Using LDA in CP2K 2026.2, we look for the biaxial strain in the (100) plane at which the minimum direct gap of YSc2AlN4 (C2/m) equals 1.184 eV to within 0.009 eV. Before the calculations, all structures were relaxed with a different method, PBE. Keep in mind that calculations are available only at -1, 0, +1 and +2 %, so the answer has to be one of these settings.

Starting at +2 %, we find 1.221 eV.

Result of the first run, at an extreme setting: too high. Settings on one side are therefore excluded, and +1 % is run next. It gives 1.182 eV.

The target is met within the tolerance, and the search is complete.

An interpolation between the calculated points puts the exact value of 1.184 eV at roughly +1.05 %.